Selecting from films with (10-10) faces by electron affinity

Which of 13 films with (10-10) faces has an electron affinity of 4.3 eV, within 0.1 eV? We calculate the electron affinity with LDA in GPAW 26.7.0, one candidate at a time. For each candidate, the mean nearest-neighbour distance is already known from previous calculations. The table collects these values.

| candidate | crystal structure | film | mean nearest-neighbour distance (Å) |
|---|---|---|---|
| Cd3TeSe2(10-10) | – | 11 Å, Te at the surface | 2.60 |
| AlP(10-10) | wurtzite | 10.0 Å | 2.31 |
| Al4As3N(10-10) | – | 14 Å, N at the surface | 2.24 |
| AlN(10-10) | wurtzite | 8.0 Å | 1.81 |
| GaAs(10-10) | wurtzite | 10.3 Å | 2.41 |
| AlAs(10-10) | – | 14 Å, As at the surface | 2.41 |
| MgS(10-10) | wurtzite | 3.5 Å | 2.34 |
| Cs2ZrF6(10-10) | P-3m1 | 21.4 Å | 2.20 |
| Cd3Te2Se(10-10) | – | 12 Å, Se at the surface | 2.66 |
| GeS2(10-10) | P3_221 | 11.5 Å | 2.21 |
| Cd3Te2S(10-10) | – | 12 Å, S at the surface | 2.61 |
| CdTe(10-10) | – | 12 Å, Te at the surface | 2.74 |
| InP(10-10) | wurtzite | 10.7 Å | 2.48 |

Earlier calculations on films with (10-10) faces reveal a trend: the crystals with a larger mean nearest-neighbour distance mostly show a larger electron affinity as well. The search follows this trend.

The first candidate is AlP(10-10), and its electron affinity comes out as 4.1 eV.

We are below the target and move to MgS(10-10), whose mean nearest-neighbour distance of 2.34 Å is larger. This gives 3.1 eV.

Against the rule of thumb, the result for MgS(10-10) moves away from the target. The mean nearest-neighbour distance is thus only part of the picture, and we go on. We are below the target and move to Cd3Te2S(10-10), whose mean nearest-neighbour distance of 2.61 Å is larger. This gives 4.8 eV.

Drawing a straight line through the two latest results, we expect the target at a mean nearest-neighbour distance of roughly 2.53 Å. InP(10-10), with 2.48 Å, lies nearest among the rest. It yields 4.3 eV.

Here the result agrees with the target of 4.3 eV, which identifies this crystal as the one sought.